# Matching a wanted effective hole mass within single layers

Which of these 12 single layers has an effective hole mass of 0.334 mₑ, within 0.070 mₑ? We calculate the effective hole mass one candidate at a time with r2SCAN+D3(BJ) in GPAW. For each candidate, the minimum direct gap is already known from earlier calculations, as listed here.

| candidate | minimum direct gap (eV) |
|---|---|
| Ga3In3Te2Se4 | 1.69 |
| YCl3 | 5.55 |
| Hf3Se5S | 1.87 |
| MgI2 | 4.78 |
| GeAsSe | 2.29 |
| MgZnI4 | 2.81 |
| CdI2 | 3.14 |
| HgPbTe2 | 0.79 |
| Al2TeSe | 2.54 |
| BiTeI | 2.22 |
| GaTeCl | 2.92 |
| HfSe2 | 1.81 |

In earlier results for single layers, the effective hole mass was mostly larger where the minimum direct gap was larger. This tells us which candidate to try next.

We start with HgPbTe2: 0.121 mₑ.

Too low, which points to a larger minimum direct gap. Ga3In3Te2Se4, at 1.69 eV, gives 0.287 mₑ.

That is close enough to 0.334 mₑ. This crystal is the answer, and the search took two runs.